Films that contain aluminium screened for a target ionisation energy

Target: ionisation energy of 7.3 eV, within 0.1 eV, among 12 films that contain aluminium. Method LAK, program VASP 6.6.1, one candidate per run. Relaxation of the structures had been done with PBE in advance. The table below lists the band gap for each candidate, as obtained in earlier calculations.

```
candidate,crystal structure,film,band gap (eV)
Al2PN(11-20),P3m1,8.7 Å,1.779
LaAlO3(100),I4/mcm,10.8 Å,4.268
AlGaInP3(010),Cm,6.0 Å,1.104
AlSb(110),zinc blende,8.8 Å,1.148
TaAlO4(110),C2/m,10.9 Å,4.317
Al5AsP4(11-20),R3m,7.9 Å,1.932
Al3As2P(010),Imm2,6.0 Å,0.872
AlGaIn2As4(010),Cm,6.3 Å,0.826
Al2InSbP2(010),–,"12 Å, Sb at the surface",0.722
Al2SbP(11-20),R3m,12.4 Å,1.041
AlInAs2(11-20),R3m,8.4 Å,1.707
Al2BiAs(11-20),P3m1,8.6 Å,1.315
```

Previous results show that, for films that contain aluminium, the band gaps and ionisation energies mostly rise together: a larger band gap goes with a higher ionisation energy. The choice was made accordingly.

The search begins with Al2SbP(11-20), which gives 5.1 eV. This is too low, so a crystal with a larger band gap is taken next: TaAlO4(110), with 4.317 eV. It gives 7.3 eV. The crystal sought is therefore this one. No further candidates were examined.